So here's the problem: of 12 crystals of two elements, which one has a density of 4.26 g/cm³, to within 0.20 g/cm³? We'll compute the density one candidate at a time, with RPBE+D4 in VASP.

Here's the mean atomic mass of each candidate, known before we start.

```
candidate	structure	mean atomic mass (u)
InP	rock salt	73
NaCl	rock salt	29
WSi2	I4/mmm	80
CuI	zinc blende	95
GaP	zinc blende	50
PbF2	fluorite	82
Al2O3	R-3	20
Mg3Sb2	P-3m1	63
WS2	P6_3/mmc	83
TaSi2	P6_222	79
CoO	R-3m	37
CdS	rock salt	72
```

So for crystals of two elements, the earlier results suggest a rule: when the mean atomic mass is higher, the density is mostly higher too. We use that to pick candidates.

We start with PbF2, and its density comes out at 7.46 g/cm³. The result is above the target, so we pick a crystal with a lower mean atomic mass, namely GaP at 50 u, and get 4.25 g/cm³. This is close enough to the target of 4.26 g/cm³, so the search can stop with this crystal.